## Adjusting strain along [1-100] under uniaxial stress to reach a chosen uniaxial stress for ZnSiO3 (R-3)

For ZnSiO3 (R-3), at which strain along [1-100] under uniaxial stress does the uniaxial stress come to −4.2 GPa within 0.3 GPa? This is settled by rigid-ion Morse calculations in LAMMPS 22 Jul 2025. Worth bearing in mind that runs are limited to -1.5, -0.75, +0.75 and +1.5 %.

The first run, at −0.75 %, gives −1.9 GPa.

−1.5 % was chosen next because more stretching needs more tensile stress and the last value was too high. It comes out at −4.0 GPa. This meets the target of −4.2 GPa to within the tolerance, and the search ends.